### Target density search across crystals of space group R-3

Goal: find which of 12 crystals of space group R-3 has a density of 4.34 g/cm³, within 0.20 g/cm³. We calculate the density one candidate at a time with AM05 in VASP 6.6.1.

The table below gives the mean atomic mass, known in advance, for each candidate.

```
candidate  mean atomic mass (u)
Si                        28.09
Ir3RuO8                   67.14
CaLa2MnO6                 46.88
Ge                        72.63
Ba2TaBiO6                 76.06
Ga2O3                     37.49
Al2O3                     20.39
CaSnBi2O6                 67.27
C                         12.01
La2MnCoO6                 48.77
AlInB2O6                  25.94
LiNbO3                    29.57
```

Earlier results for crystals of space group R-3 show that those with a higher mean atomic mass mostly have a higher density. This guides the choice of candidates.

Si goes first, with a density of 2.64 g/cm³. Too low. We pick CaLa2MnO6 with a higher mean atomic mass of 46.88 u and obtain 6.05 g/cm³. A straight line through the last two results puts the target at a mean atomic mass of about 37.46 u. Of the candidates left, Ga2O3 comes nearest (37.49 u) and gives 6.10 g/cm³. Against expectation, Ga2O3 takes us further from the target. Clearly the mean atomic mass is not the only factor. We carry on. Since the value is too high, we try LiNbO3, which has a lower mean atomic mass (29.57 u). Result: 4.31 g/cm³. That matches 4.34 g/cm³, and the search ends with this crystal after four runs.